The aim is to find, by calculation with PET-OMAD-S+D3(BJ) in UPET 0.3.1, the pressure for which the density of TaAsO4 (Cmmm) equals 7.59 g/cm³ within 0.01 g/cm³. Calculations are available at 0, 1.5, 3 and 4.5 GPa and at no other settings.

The first run, at 0 GPa, gives 7.46 g/cm³. With the current result too low, the next step follows from the fact that pressure raises the density. That step is 1.5 GPa, and its value is 7.52 g/cm³. The linear estimate from the last two runs is about 3.3 GPa, and the nearest available setting, 3 GPa, yields 7.58 g/cm³. The run at 3 GPa gives 7.58 g/cm³, which meets the target. In all, three runs were needed.